# The change in volume per atom we want: a search through point defects in crystals that contain phosphorus

Among 10 point defects in crystals that contain phosphorus, I look for one with a change in volume per atom of 2.41 %, within 0.20 %, calculating one candidate at a time with r2SCAN+D4 in the unnamed plane-wave code.

The table below lists the distance to the site's neighbours of each candidate from earlier calculations.

```
candidate   crystal structure                                                              defect  mean distance to neighbours (Å)
AlGaIn2P4                  Pm                                                              25% Si                           2.5191
In3AsP2                  P3m1                                          Si-doped, cell of 24 atoms                           2.5641
CdP2                   Pna2_1                                          Al-doped, cell of 24 atoms                           2.4108
Ga7As3P4                   R3                                          In-doped, cell of 28 atoms                           2.5447
InP                 rock salt                                          Si-doped, cell of 32 atoms                           2.4826
AlInP2                  P-4m2                                          Ga-doped, cell of 32 atoms                           2.3824
P2S7                      P-1                                          Cl-doped, cell of 36 atoms                           2.5997
Cu3PSe4                Pmn2_1                                           S-doped, cell of 32 atoms                           2.2348
AlGaInP3                 P3m1  Mg-doped, +1% biaxial strain in the (0001) plane, cell of 24 atoms                           2.4887
Mg2Si2AsP3                 C2                                                             16.7% S                           2.4859
```

I let earlier results for point defects in crystals that contain phosphorus guide the choice. In those, the change in volume per atom is mostly larger where the distance to the site's neighbours is larger.

The first candidate is Ga-doped AlInP2, with a change in volume per atom of -0.05 %. The result falls short, so a crystal with a larger distance to the site's neighbours comes next. For In-doped Ga7As3P4 (2.5447 Å) I get 1.72 %. Too low, so I move to a larger distance to the site's neighbours. Cl-doped P2S7 has 2.5997 Å and comes out at 2.45 %. That is within the tolerance, so this is the crystal the search was for.